Question: which of the 12 crystals that contain aluminium reaches a volume per atom of 13.13 Å³, within 0.70 Å³? It is answered by calculating one candidate at a time with SevenNet-l3i5+D3(BJ) in SevenNet. Each candidate's mean atomic mass is listed here:

\begin{tabular}{lr}
\hline
candidate & mean atomic mass (u) \\
\hline
Al2O3 (Ia-3) & 20 \\
Al4Te2SeS (P3m1) & 59 \\
AlGa2InO6 (P-3m1) & 38 \\
KZr2AlO6 (Pmmm) & 34 \\
AlGa3O6 (R3) & 33 \\
Sr2NbAlO6 (P4/mmm) & 39 \\
LaAlO3 (I4/mcm) & 43 \\
Y3AlIn4N8 (C222) & 54 \\
AlGa2InO6 (Cm) & 38 \\
Al2BiPO8 (P222) & 35 \\
AlAgS2 (I-42d) & 50 \\
InAlSb2 (I-42d) & 96 \\
\hline
\end{tabular}

Since earlier results for crystals that contain aluminium mostly pair a higher mean atomic mass with a larger volume per atom, this trend directs the search.

First comes Al4Te2SeS. Its volume per atom is 27.76 Å³. To bring the value down, Al2O3 is taken next, since its mean atomic mass is lower (20 u). The result is 8.88 Å³. From the last two results, a linear estimate points to a mean atomic mass of about 29 u. Of the remaining crystals, AlGa3O6, at 33 u, is nearest. It gives 9.55 Å³. That is too low, so a crystal with a higher mean atomic mass comes next: LaAlO3, with a mean atomic mass of 43 u. It gives 10.90 Å³. The straight line through the last two points meets the target at a mean atomic mass near 60 u. The candidate closest to this is Y3AlIn4N8 (54 u): 12.91 Å³. This is the crystal that was looked for, so the search ends here.